Which of 11 crystals of space group Pm that contain nitrogen has a band gap of 3.9 eV, within 0.1 eV? To find out, the band gap is calculated with PBEsol in GPAW, one candidate at a time. These calculations start from structures that had already been relaxed with PBE.

The following table lists the known mean atomic mass of each candidate.

```
candidate     mean atomic mass (u)
Hf2Ti2CN                     79.79
Al4In4P3N5                   45.64
Ti2Ta2CN                     80.61
Si3Pb3N8                     58.42
AlGaIn2As2N2                 63.03
Ge2SiN4                      32.77
AlIn3N4                      53.43
Si5PbN8                      32.83
Si5GeN8                      23.22
Si3GeSn2N8                   36.17
Y3Al3In2N8                   43.09
```

Among crystals of space group Pm that contain nitrogen, a higher mean atomic mass has mostly gone with a smaller band gap in earlier results, and the search uses this to pick candidates. For Si3GeSn2N8, the first candidate, the result is 1.8 eV. The result lies below the target. We move to a crystal with a lower mean atomic mass, Si5GeN8 (23.22 u), and get 3.9 eV. Si5GeN8 gives 3.9 eV, close enough to 3.9 eV, and the search is complete after two runs.